### Finding the pressure that gives Sb (Pm-3m) a set lattice parameter a

Task: find the pressure at which Sb (Pm-3m) has a lattice parameter a of 3.0001 Å ± 0.0050 Å, using PBE+D3(BJ) in Quantum ESPRESSO. No setting other than 0, 2, 4, 6 and 8 GPa can be run.

The run at 0 GPa comes first and returns 3.0600 Å. The current result is too high. Because pressure usually shortens the lattice parameters, the step goes to 4 GPa. It gives 3.0025 Å. The result is close enough to 3.0001 Å, and the search ends here.